Tuning the volume per atom of GaInSb2 (P-4m2) by adjusting the biaxial strain in the (001) plane

The question here is at which biaxial strain in the (001) plane the volume per atom of GaInSb2 (P-4m2) reaches 31.094 Å³, within 0.070 Å³. We answer it with PBEsol calculations in VASP. The available settings for this search are -2, -1, 0, +1 and +2 %, so the answer has to be taken from these alone.

We begin at 0 %, which yields 31.545 Å³. With the value too high, the choice of the next setting follows from the fact that stretching a crystal usually gives it more volume. Accordingly, -2 % is tried next, and it yields 30.894 Å³. From a straight line through the latest two values, the target falls at roughly -1.4 %. Running the nearest setting, -1 %, gives 31.224 Å³. The target of 31.094 Å³ lies between the results for -2 % and -1 %. These are neighbouring settings, and neither is within the tolerance, so the search stops without a match. Of the two, -1 % is closer, at 31.224 Å³. Drawing a straight line between the results, the target would be reached at about -1.4 %.